The aim here is a density of 10.528 g/cm³ for HfNiSn (half-Heusler), accurate to 0.030 g/cm³, and the setting to vary is the biaxial strain in the (001) plane. All runs use PET-OMAD-S in UPET 0.3.1. We should keep in mind that runs can only be made at the following settings: 0, +1.2, +2.4 and +3.6 %.

At 0 %, the starting point, the result is 10.714 g/cm³.

The value so far is too high. Since stretching a crystal usually lowers its density, the next setting should lie on the side this indicates, and so we take +1.2 %, which gives 10.531 g/cm³. That meets the tolerance, and we can stop after two runs.